### Selection of crystals of space group P4/nmm by elastic constant C13

For 8 crystals of space group P4/nmm, the elastic constant C13 is not yet known. The crystal that reaches 13 GPa, within 2 GPa, is located by calculating the candidates successively with PET-MAD-S 1.6+D3(BJ) in UPET.

Earlier calculations provide the volume per atom for every candidate. These values are given in the following table.

\begin{tabular}{lr}
\hline
candidate & volume per atom (Å³) \\
\hline
ZrSiSe & 18.35 \\
KAgTe & 29.32 \\
BaZnSbF & 23.59 \\
NaLiSe & 21.01 \\
BaZnPF & 19.94 \\
KNaSe & 30.44 \\
BaZnAsF & 21.07 \\
HfSiSe & 18.01 \\
\hline
\end{tabular}

Within crystals of space group P4/nmm, earlier calculations show that a lower elastic constant C13 mostly accompanies a larger volume per atom. Candidates are chosen with this in mind.

The first calculation concerns KAgTe, and the result is 22 GPa.

Being too high, this result points to a crystal with a larger volume per atom. The choice falls on KNaSe (30.44 Å³), which yields 13 GPa.

Since this result is within the tolerance, the crystal in question is the one looked for.